This section asks which biaxial strain in the (001) plane gives GaBP2 (P-4m2) a density of 3.895 g/cm³, within 0.005 g/cm³. Each run is a SevenNet-l3i5 calculation in SevenNet. We can run calculations at 0, +1, +2 and +3 %, and at no other settings.

The first run, at 0 %, gives 3.929 g/cm³. It is well established that stretching a crystal usually lowers its density. With the current value too high, the sensible next choice is +2 %, and it yields 3.858 g/cm³. From a linear estimate based on the last two runs, the target lies at about +1.0 %. Running at +1 %, the nearest available setting, yields 3.894 g/cm³. Since this lies within the tolerance, no further runs are needed.